### Effective electron mass across crystals of three elements: locating a match

Which of 10 crystals of three elements has an effective electron mass of 0.744 mₑ, within 0.030 mₑ? Candidates are calculated one by one with PBE in ABINIT 10.8.3. For each candidate, earlier calculations have already given the band gap:

```json
[
  {"candidate": "K2PtCl6 (Fm-3m)", "band gap (eV)": 1.8},
  {"candidate": "Ga2CoO4 (spinel)", "band gap (eV)": 0.7},
  {"candidate": "Zr3SnC4 (P-43m)", "band gap (eV)": 0.3},
  {"candidate": "YAsO4 (I4_1/amd)", "band gap (eV)": 3.8},
  {"candidate": "Al4AsP3 (Amm2)", "band gap (eV)": 1.4},
  {"candidate": "Al3As2P (P3m1)", "band gap (eV)": 1.4},
  {"candidate": "NaLiS2 (P6_3/mmc)", "band gap (eV)": 0.9},
  {"candidate": "ZrGeO4 (P4/nbm)", "band gap (eV)": 3.5},
  {"candidate": "GaB3P4 (P-43m)", "band gap (eV)": 0.4},
  {"candidate": "CsNbO3 (Amm2)", "band gap (eV)": 3.8}
]
```

Earlier results for crystals of three elements show that a larger band gap mostly goes with a larger effective electron mass. This guides the choice. The first candidate is Al4AsP3. Its effective electron mass comes out as 0.311 mₑ. Too low. A crystal with a larger band gap comes next: ZrGeO4, at 3.5 eV. It gives 1.146 mₑ. Above target, so K2PtCl6 is chosen for its smaller band gap of 1.8 eV. It yields 0.751 mₑ. The search ends here, after three runs. This crystal is the one sought.